Calculations with SevenNet-0 in SevenNet 0.13.0 search 10 crystals of space group Cmcm for a maximum zone-centre phonon frequency without LO shift of 201.37 cm⁻¹, within 30.00 cm⁻¹, one candidate at a time. The following table gives the known mean atomic mass of all candidates.

| candidate | mean atomic mass (u) |
|---|---|
| TiMoB3 | 35 |
| Ni2W | 100 |
| Rh2W | 130 |
| Hf3Pt2Si3 | 126 |
| MgHf2O5 | 58 |
| NdCN2F | 41 |
| CaSi | 34 |
| Rb2PbO3 | 71 |
| AsPO4 | 28 |
| HgPbO3 | 91 |

For crystals of space group Cmcm, earlier results link a higher mean atomic mass to a lower maximum zone-centre phonon frequency without LO shift in most cases, and the search relies on this link. The first candidate is HgPbO3, and its maximum zone-centre phonon frequency without LO shift is 474.61 cm⁻¹. Since the value is too high, the search moves to Ni2W, whose mean atomic mass is higher at 100 u. Its result is 220.98 cm⁻¹. With this result, the search has found the crystal it looks for.